Finding the biaxial strain in the (100) plane that gives AlInSbAs (Pmm2) a target density

Using GPAW 26.7.0 with PBE, we search for the biaxial strain in the (100) plane at which AlInSbAs (Pmm2) has a density of 4.683 g/cm³, to within 0.020 g/cm³. Runs can be done at -3, -1.5, 0, +1.5 and +3 %, but not at any setting in between or beyond.

The first run, at 0 %, gives 4.784 g/cm³.

Physics helps here: stretching a crystal usually lowers its density. As the current value is too high, we move to +1.5 %. The result is 4.688 g/cm³. This result is close enough, so no further runs are needed.